# Setting the change in volume per atom of ZrHf3Si4 (Pmm2) by varying the pressure

Calculations with PBE in VASP 6.6.1 are used to find the pressure at which ZrHf3Si4 (Pmm2) has a change in volume per atom of -5.219 %, to within 0.300 %. No settings other than 3, 6, 9 and 12 GPa were considered in the runs.

The first calculation, at 12 GPa, results in -9.309 %. Since the value at the extreme setting was already too low, the search is limited to the settings on one side. 9 GPa is tried next and gives -7.412 %. Linear estimation from the last two results gives about 5.5 GPa. At 6 GPa, the nearest setting available, -5.349 % is obtained. With this, the tolerance is satisfied. In total, three runs were made.